Goal: find the pressure at which the change in volume per atom of MgAl2GeC (P3m1) reaches -3.292 %, within 0.200 %. We run PET-OMat-S calculations in UPET. The only settings we can calculate are 1.5, 3, 4.5 and 6 GPa.

The run at 6 GPa gives -6.262 %.

Since the first run already uses an extreme setting and its value is too low, the search can only move one way. 3 GPa is next and gives -3.430 %. This is within the tolerance, so the search stops here.